Problem: 10 crystals that contain sulfur are candidates for an effective hole mass of 0.31 mₑ, within 0.03 mₑ. We calculate them one by one with PBE+D3(BJ) in the unnamed code.

Start from band gap, known for each candidate from earlier calculations.

| candidate | structure | band gap (eV) |
|---|---|---|
| W2MoSe2S4 | Cm | 0.9 |
| As2S3 | C2/m | 0.9 |
| Hf2Se3S | C2/m | 0.4 |
| In4Te2SeS | Pm | 0.3 |
| Al5Ga3Te2Se3S3 | P3m1 | 0.6 |
| WMo3S8 | Pmm2 | 0.8 |
| Sn3Se2S4 | P-3m1 | 0.5 |
| Ti3Si4SnS16 | I-4m2 | 0.6 |
| AlS | P6_3mc | 1.4 |
| Y2SeS2 | P-3m1 | 1.5 |

Guide: in earlier results for crystals that contain sulfur, the effective hole mass is mostly larger where the band gap is larger.

First, Sn3Se2S4. Its effective hole mass comes out as 0.58 mₑ.

Since the value is too high, In4Te2SeS follows, its band gap being smaller at 0.3 eV. It yields 0.13 mₑ.

By a straight line through the last two points, the target needs a band gap near 0.4 eV. Hf2Se3S, with 0.4 eV, is closest among the rest and yields 0.31 mₑ.

Its value matches 0.31 mₑ within the tolerance, so this is the crystal looked for.